For Ga3InSe4 (P3m1), the question was at which biaxial strain in the (0001) plane its volume per atom would equal 25.29 Å³, within 0.07 Å³. It was answered with r2SCAN+rVV10 calculations run in the unnamed plane-wave code. Runs were possible only at -2, -1, 0, +1 and +2 %.

The first run, at 0 %, gave 25.65 Å³.

The value so far was too high. Since stretching a crystal usually gives it more volume, the next run used -1 %, which gave 25.31 Å³. That value was close enough to 25.29 Å³, and the search stopped there, having taken two runs.